To see at which pressure P4S5 (P2_1/m) attains a mean nearest-neighbour distance of 2.1220 Å, within 0.0007 Å, we run a sequence of calculations with rev-vdW-DF2 in VASP. It is worth stating the constraint explicitly: the only settings available for runs are 0, 1, 2 and 3 GPa.

The first run, at 0 GPa, gives 2.1309 Å. The value so far is too high. Since pressure usually brings the atoms closer together, the next setting should lie on the side this indicates, and so we take 2 GPa, which gives 2.1233 Å.

The step helped but fell short, so we push on to 3 GPa, which yields 2.1198 Å. No available setting meets the tolerance. The target of 2.1220 Å lies between the results for the neighbouring settings 2 GPa and 3 GPa, yet both miss it by too much. The nearest is 2 GPa, with 2.1233 Å, and linear interpolation places the target at roughly 2.4 GPa.